Which of 9 crystals of three elements has a mean nearest-neighbour distance of 1.896 Å, within 0.020 Å? The mean nearest-neighbour distance is calculated for one candidate at a time with PET-MAD-S 1.6 in UPET 0.3.1. The table lists the known mean atomic mass of every candidate.

| candidate | structure | mean atomic mass (u) |
|---|---|---|
| Ta3V7Ge6 | P-62m | 83 |
| LiAgH3 | R3c | 24 |
| ScAlN2 | C2/m | 25 |
| InAuSe2 | P3m1 | 117 |
| CuSbF4 | Cmmm | 44 |
| TaIrSi | Pnma | 134 |
| Nb2CN | Amm2 | 53 |
| Cd3Se2S | Imm2 | 88 |
| ZrWS4 | Pc | 67 |

In earlier results for crystals of three elements, those with a higher mean atomic mass mostly showed a larger mean nearest-neighbour distance. Candidates are chosen with this in mind.

Starting with Cd3Se2S, the result is 2.584 Å. Too high, so the search turns to a lower mean atomic mass, choosing LiAgH3 (24 u), which gives 1.901 Å. This meets the target of 1.896 Å within the tolerance, so the crystal is the one looked for.